Which of the 14 crystals of space group C2/c has a formation energy of -0.56 eV/atom, within 0.10 eV/atom, is found by calculating candidates in turn with PBE in GPAW 26.7.0.

Previous calculations provide the mean nearest-neighbour distance of all candidates. They are collected in the following table.

```
candidate  mean nearest-neighbour distance (Å)
HfTaMoC3                                  2.22
MgGeO3                                    1.83
RhRu2                                     2.66
Pb3TeSe2                                  3.11
YTaSe4                                    2.58
Al2SiO5                                   1.80
AlTlH4                                    1.85
Si2Ge                                     2.38
YTaO4                                     1.98
GeSnO3                                    1.86
MgSiO3                                    1.72
CsGaS2                                    2.67
TiTaNbN3                                  2.14
YTaS4                                     2.45
```

Within crystals of space group C2/c, earlier results show that candidates with a larger mean nearest-neighbour distance mostly have a higher formation energy. The next candidate is chosen accordingly. For CsGaS2, the first candidate, the calculated formation energy is -1.08 eV/atom. Too low. Next is a crystal with a larger mean nearest-neighbour distance, namely Pb3TeSe2 (3.11 Å), which gives -0.50 eV/atom. The tolerance is met, and the search ends with this crystal.